# Choosing the pressure at which MgZn2SnO4 (C2/m) attains a required minimum direct gap

We want the pressure at which MgZn2SnO4 (C2/m) has a minimum direct gap of 1.06 eV, within 0.03 eV. To find it, runs are made with r2SCAN in VASP. Runs are possible at 0, 4, 8 and 12 GPa and at no other settings.

At 0 GPa, the starting point, the result is 1.61 eV. With the first setting already at the limit of the range and its result too high, every remaining candidate lies on one side. Next in line is 8 GPa, with a result of 1.24 eV. A straight line through the last two runs reaches the target at about 11.9 GPa. The nearest available setting is 12 GPa, which gives 1.08 eV. Since this is close enough to 1.06 eV, the search ends at this point.

For reference, the runs are gathered below in the sequence in which they were performed.

```
pressure (GPa)  minimum direct gap (eV)
0                                  1.61
8                                  1.24
12                                 1.08
```